Candidates are 12 crystals of space group P3m1. Want elastic constant C11 at 104.70 GPa, within 3.00 GPa. PBE+D3(BJ) in VASP, one at a time.

Known from earlier runs: the mean nearest-neighbour distance of each candidate. See the table.

```
candidate,mean nearest-neighbour distance (Å)
HfPI,2.68
Zn2PI,2.41
TiPI,2.56
TiSnS4,2.50
W2Mo2SeS7,2.41
TaPbPCl,2.54
TiSnSe4,2.64
GaIn3Se2S2,2.56
MgHgS2,2.47
Bi2Te2ICl,3.05
LaAlTe3,2.81
Ti2SeS3,2.43
```

We pick using a trend seen before in crystals of space group P3m1. Those with a larger mean nearest-neighbour distance mostly have a lower elastic constant C11. The trend is not assumed beyond crystals of space group P3m1.

W2Mo2SeS7 first. Result: 236.63 GPa.

Too high. Next comes LaAlTe3, whose mean nearest-neighbour distance is larger at 2.81 Å. Its result is 52.77 GPa.

Linear estimate for mean nearest-neighbour distance: 2.70 Å. HfPI is closest among those left, with 2.68 Å. Value 100.79 GPa.

Linear estimate: mean nearest-neighbour distance near 2.67 Å. Nearest remaining candidate is TiSnSe4, at 2.64 Å. Got 107.01 GPa.

This crystal is the one we wanted. Search done after four runs.